Searching films that contain germanium for a target ionisation energy

One at a time, 14 films that contain germanium are calculated with PBE in the unnamed plane-wave code until one shows an ionisation energy of 7.33 eV, within 0.10 eV. The table below summarises the mean nearest-neighbour distance of the candidates, known from earlier calculations.

| candidate | crystal structure | film | mean nearest-neighbour distance (Å) |
|---|---|---|---|
| Mg4SiGe(101) | P4/mmm | 10.9 Å | 2.724 |
| Si3Ge2SnC2(11-20) | P3m1 | 9.1 Å | 2.034 |
| K2Au2GeSe4(001) | Fddd | 11.8 Å | 2.657 |
| GeO2(001) | C2/m | 19.2 Å | 1.819 |
| MgGeO3(0001) | R-3 | 18.6 Å | 1.918 |
| Ge2BiSbTe5(010) | Cm | 12.3 Å | 2.823 |
| MgGeN2(11-20) | P3m1 | 6.5 Å | 1.862 |
| SiGe2Pb(100) | Pmn2_1 | 4.2 Å | 2.555 |
| MgGeP2(010) | Pna2_1 | 12.2 Å | 2.364 |
| CaMgGe(110) | half-Heusler | 9.6 Å | 2.844 |
| Zn3GeO4(11-20) | R3m | 6.8 Å | 1.909 |
| Si2GeC(110) | Pmn2_1 | 12.7 Å | 2.012 |
| GeSnO4(010) | Cmmm | 10.0 Å | 1.956 |
| Ag4GeCS6(010) | Cm | 17.7 Å | 2.134 |

Among films that contain germanium, a larger mean nearest-neighbour distance has mostly gone with a lower ionisation energy in earlier results, and this guides the search.

To begin with, MgGeO3(0001) is calculated and yields 5.78 eV. Next, because the value is too low, comes GeO2(001), whose mean nearest-neighbour distance of 1.819 Å is smaller. Its result is 7.38 eV. The target of 7.33 eV is met by GeO2(001), which gives 7.38 eV.